We want to know the biaxial strain in the (0001) plane for which the mean nearest-neighbour distance of GaIn3TeSe3 (P3m1) comes to 2.6495 Å within 0.0010 Å. Calculations with PET-OMat-S+D3(BJ), carried out in UPET, will tell us. The calculations in this exercise can only be run at the following settings: -1.2, 0, +1.2 and +2.4 %.

As a starting point we take +1.2 %, and the result is 2.6686 Å. Our current result is too high, and we know that stretching a crystal usually moves its atoms apart. This tells us which side of the range to search, and the next run, with −1.2 %, gives 2.6493 Å. Since the value now falls within the tolerance, no further runs are needed, and the search finishes after two runs.